### Screening crystals that contain phosphorus by density

To identify, among 12 crystals that contain phosphorus, a crystal with a density of 5.06 g/cm³ to within 0.10 g/cm³, PBE+D3 calculations in SIESTA are carried out for one candidate after another. The candidates, together with their mean atomic mass, already known, are set out below.

| candidate | mean atomic mass (u) |
|---|---|
| In7As2P5 (Imm2) | 79.2 |
| Al3GaP4 (P-43m) | 34.3 |
| In5As3P2 (R3m) | 86.1 |
| AlGa3P4 (P3m1) | 45.0 |
| NaZnP (P4/nmm) | 39.8 |
| Al5P4N (Imm2) | 27.3 |
| AlGaSbP (P3m1) | 62.4 |
| ZnGeAsP (I2_12_12_1) | 61.0 |
| Al2GaInAs3P (Amm2) | 61.8 |
| B2PN (Amm2) | 16.7 |
| In4SbAsP2 (Cm) | 89.7 |
| MgSiP2 (I-42d) | 28.6 |

In earlier results for crystals that contain phosphorus, the mean atomic masses and densities have mostly risen together, a higher mean atomic mass usually meaning a higher density. The selection follows this pattern.

The first candidate is Al2GaInAs3P, whose density comes out at 4.23 g/cm³. The next candidate, In7As2P5, has a higher mean atomic mass, namely 79.2 u, since the last result was too low. Its value is 4.84 g/cm³. Of the candidates not yet calculated, In5As3P2, with a mean atomic mass of 86.1 u, lies nearest to the linear estimate of 85.5 u. It gives 5.10 g/cm³. This crystal therefore meets the requirement, and the search is complete.